Here are 13 crystals that contain nitrogen. We want one whose minimum direct gap comes to 2.14 eV, within 0.10 eV. Candidates are calculated one after another with PBE in FLEUR MaX-R8.1. For every candidate, the mean atomic mass is already known:

| candidate | mean atomic mass (u) |
|---|---|
| YSc8InN10 (P-1) | 35.17 |
| YSc2In2N5 (R3m) | 47.85 |
| ScAlIn2N4 (P2/m) | 44.70 |
| Zr2N2O (P2_1/m) | 45.29 |
| Sr6BiAsN2 (Fm-3m) | 83.76 |
| Y3GaN4 (P-43m) | 49.06 |
| Sc2AlN3 (I-4m2) | 26.49 |
| ScAlN2 (P3m1) | 24.99 |
| AlN (rock salt) | 20.49 |
| Sc2AlInN4 (Cmmm) | 35.97 |
| BeSiN2 (I-42d) | 16.28 |
| AlGaInN3 (Cm) | 42.26 |
| GaAlN2 (Cm) | 31.18 |

Earlier results for crystals that contain nitrogen show a pattern. Those with a higher mean atomic mass mostly have a smaller minimum direct gap. That helps steer the search.

The search opens with YSc8InN10. Its minimum direct gap is 0.95 eV. That is too low, so the next candidate should have a lower mean atomic mass. The choice is AlN, whose mean atomic mass is 20.49 u. It gives 5.40 eV. By a linear estimate, the target sits at a mean atomic mass of about 31.24 u. The best match left is GaAlN2, whose mean atomic mass is 31.18 u. The calculation gives 2.77 eV. What the search needed was a crystal with a mean atomic mass between 31.18 u and 35.17 u. Both the results so far and the rule guiding the search point to that range. Among the candidates not yet tried, none lies inside it. GaAlN2 came nearest, with 2.77 eV.